Here we search for a Young's modulus of 78 GPa, within 3 GPa, among 13 crystals that contain silver. Candidates are calculated one at a time with PET-OMAD-S in UPET.

The table below lists the volume per atom for each candidate, taken from earlier calculations.

| candidate | structure | volume per atom (Å³) |
|---|---|---|
| Cs2InAgBr6 | Fm-3m | 32.522 |
| LiAg7 | Fm-3m | 16.337 |
| MgAgBi | half-Heusler | 24.332 |
| Al3Ag | I4/mmm | 16.394 |
| InCuAgSn | Pm | 19.480 |
| CaAgGe | P-62m | 20.686 |
| Zr4Ag4Si5Ge3 | I-42m | 16.902 |
| Al3InAg4 | P-6m2 | 17.045 |
| MgCd3Ag4 | Im-3m | 17.985 |
| LiTa2AgTe6 | C2/m | 24.808 |
| Ag3As | P6_3/mmc | 18.180 |
| Ag3As | Cu3Au type | 17.007 |
| K2AgP | Cmcm | 27.273 |

We pick candidates with one trend in mind. In earlier results for crystals that contain silver, a larger volume per atom mostly came with a lower Young's modulus. We start with Ag3As (P6_3/mmc). Its Young's modulus is 36 GPa. That is too low, so the next candidate should have a smaller volume per atom: LiAg7, with 16.337 Å³. It gives 98 GPa. A straight line through the last two results puts the target at a volume per atom of about 16.932 Å³. Of the remaining candidates, Zr4Ag4Si5Ge3 (16.902 Å³) comes nearest, and it gives 172 GPa. This goes against the rule of thumb: Zr4Ag4Si5Ge3 takes us further from the target. Clearly the volume per atom is not the only factor, and the search goes on. Since we are above the target, we move to a larger volume per atom and try MgCd3Ag4, with a volume per atom of 17.985 Å³. This gives 53 GPa. Drawing a straight line through the last two points, we expect the target at a volume per atom of about 17.757 Å³. We pick Al3InAg4, whose volume per atom of 17.045 Å³ is nearest, and get 60 GPa. The result is below the target. We therefore pick a crystal with a smaller volume per atom, Ag3As (Cu3Au type) (17.007 Å³), and get 77 GPa. We are within the tolerance now, so the search stops here with this crystal after six runs.